## Search over biaxial strain in the (0001) plane for a target mean nearest-neighbour distance in MgGeN2 (P3m1)

The aim here is to find the biaxial strain in the (0001) plane at which the mean nearest-neighbour distance of MgGeN2 (P3m1) reaches 1.896 Å within 0.001 Å, using PBE calculations in VASP. Runs are available at -1, -0.5, 0, +0.5 and +1 % and at no other settings, which means the setting in question can only be one of these.

The initial run is made at +1 % and gives 1.900 Å. It is known that stretching a crystal usually moves its atoms apart. With the current value too high, this pointed the search toward 0 %, and the run there gave 1.892 Å. A straight line through the last two runs reaches the target at about +0.50 %, so the nearest available setting, +0.5 %, is taken next and gives 1.896 Å. This satisfies the tolerance, and the search is complete.